Among 11 crystals that contain scandium, the aim was to find one with a band gap of 0.865 eV, within 0.200 eV. Each candidate was calculated separately with PBE in VASP 6.6.1. The atomic positions and cell shapes came from an earlier relaxation with r2SCAN.

The known mean atomic mass of the candidates is listed in the next table.

| candidate | structure | mean atomic mass (u) |
|---|---|---|
| ScIn3N4 | Pc | 55.7 |
| YSc2Ga2N5 | Imm2 | 38.8 |
| Sc2Ge2B | I4/mmm | 49.2 |
| ScSbO4 | I-4 | 38.5 |
| Sc2GeTe2Se2 | I-4m2 | 82.2 |
| ScAlO3 | R3c | 24.0 |
| ScAsO4 | I-4 | 30.6 |
| ScInBiN3 | I4mm | 68.5 |
| YScGa6N8 | C2/m | 41.5 |
| LuScTi2O7 | C2 | 38.9 |
| LuScTi2O7 | C2/m | 38.9 |

For crystals that contain scandium, earlier results had shown that a higher mean atomic mass mostly went with a smaller band gap. The next candidate was chosen with this in mind. The search began with ScAsO4. Its band gap came out as 4.786 eV. Since the result was above the target, I moved to a higher mean atomic mass and took ScInBiN3 (68.5 u). This gave 0.000 eV. A linear estimate based on the last two results gave a mean atomic mass of about 61.7 u. The closest remaining candidate, ScIn3N4 at 55.7 u, gave 0.869 eV. This identified the crystal that had been sought, so no more candidates were checked.